# Screening films with (11-20) faces by ionisation energy

Which of 11 films with (11-20) faces has an ionisation energy of 5.337 eV, within 0.040 eV? I worked through them one at a time with RPBE calculations in GPAW 26.7.0. The crystal structures come from a prior PBEsol relaxation. For each candidate, the band gap is known from earlier calculations and is shown below.

```
candidate,crystal structure,film,band gap (eV)
Al2Ga4BiSbP4(11-20),–,"8 Å, Bi at the surface",0.905
Al5Ga3B2N10(11-20),–,"8 Å, B at the surface",2.273
TaSi3C4(11-20),P3m1,6.3 Å,0.463
Zn3Te2Se(11-20),P3m1,4.2 Å,2.784
In2SbN(11-20),R3m,3.9 Å,1.124
AlGa2SbP2(11-20),–,"8 Å, Sb at the surface",0.951
Ca2IN(11-20),R-3m,7.5 Å,1.309
MgCd2O3(11-20),P3m1,6.9 Å,1.191
Hg2SeS(11-20),P3m1,4.3 Å,1.689
Al5Ga3In2N10(11-20),–,"8 Å, In at the surface",1.425
ScAgS2(11-20),R3m,7.4 Å,1.736
```

Earlier results for films with (11-20) faces suggest that the ionisation energy is mostly higher when the band gap is larger. That guided my choice.

For Al5Ga3B2N10(11-20), my first candidate, the ionisation energy is 5.165 eV. The value is too low, so Zn3Te2Se(11-20) is tried next for its larger band gap of 2.784 eV. It gives 5.327 eV. This crystal is the one I was searching for.